**Picking out a crystal of wanted effective electron mass from crystals of space group I-4**

The goal is an effective electron mass of 0.71 mₑ, within 0.03 mₑ, among 12 crystals of space group I-4. Each candidate is calculated in turn, using LDA in VASP 6.6.1.

From earlier calculations, the minimum direct gap of every candidate is already known:

| candidate | minimum direct gap (eV) |
|---|---|
| ZnAlBS4 | 2.97 |
| Hf5GeN8 | 1.62 |
| HfGe5N8 | 1.66 |
| Al2CdTe4 | 1.70 |
| BeSO4 | 7.31 |
| GeSn5N8 | 0.48 |
| HfZnCu2Se4 | 1.35 |
| Ge5SnN8 | 1.64 |
| AlGa4As5 | 0.81 |
| Ga4Sb2PN | 0.37 |
| SiGe5N8 | 2.54 |
| YInAg2Se4 | 0.98 |

The choice is guided by earlier results for crystals of space group I-4: where the minimum direct gap is larger, the effective electron mass is mostly larger as well.

First up is HfGe5N8: 0.25 mₑ. With the result too low, we turn to SiGe5N8, which has a larger minimum direct gap (2.54 eV). Result: 0.28 mₑ. The value lies below the target. Next is ZnAlBS4, whose minimum direct gap of 2.97 eV is larger, and it gives 0.71 mₑ. That matches the target of 0.71 mₑ, and the search among crystals stops here.